The question is at which share of Sn replaced by Ge the volume per atom of SnO2 (rutile) reaches 10.656 Å³, within 0.100 Å³. This is answered by calculations with rigid-ion Morse in LAMMPS 22 Jul 2025. Runs can only be performed at the following settings: 0, 25, 50, 75 and 100 %.

At 100 %, a value of 9.404 Å³ is obtained. 75 % was taken next, giving 10.035 Å³. This follows because the first run, made at an extreme setting, was too low, so only settings on one side were left.

A straight line through the last two runs reaches the target at about 50 %. The nearest available setting is 50 %, which gives 10.688 Å³. The result is close enough to the target of 10.656 Å³, and three runs were needed in total.